## A screen of crystals of space group R3m by transverse speed of sound

Using MACE-MPA-0 in MACE, we calculate the transverse speed of sound of 9 crystals of space group R3m one by one until one reaches 1.989 km/s, within 0.100 km/s. The table below lists the mean nearest-neighbour distance of each candidate, taken from earlier calculations.

\begin{tabular}{lr}
\hline
candidate & mean nearest-neighbour distance (Å) \\
\hline
Cu4GeP10 & 2.236 \\
Al3InSb3N & 2.271 \\
Al3B2As3P2 & 2.206 \\
Mg2Zn2TeSe3 & 2.567 \\
AgSnTeSe & 2.920 \\
NbSi6C7 & 1.916 \\
B5As2P3 & 1.989 \\
Cd2AgAuSb2 & 2.881 \\
ZrHf2SnO8 & 2.202 \\
\hline
\end{tabular}

To choose among the candidates, we use what earlier results for crystals of space group R3m show: a larger mean nearest-neighbour distance mostly comes with a lower transverse speed of sound.

The first calculation, for NbSi6C7, gives a transverse speed of sound of 5.915 km/s. Because this is too high, we try Cd2AgAuSb2, which has a larger mean nearest-neighbour distance (2.881 Å), and obtain 1.066 km/s. Since the result lies below the target, we turn to a crystal with a smaller mean nearest-neighbour distance. This is Mg2Zn2TeSe3, at 2.567 Å, and it gives 2.100 km/s. No crystal was found. Taken together, the computed values and the search rule indicate that the wanted mean nearest-neighbour distance lies between 2.567 Å and 2.881 Å. None of the candidates not yet computed falls there. Of the crystals computed, Mg2Zn2TeSe3 came closest, with 2.100 km/s.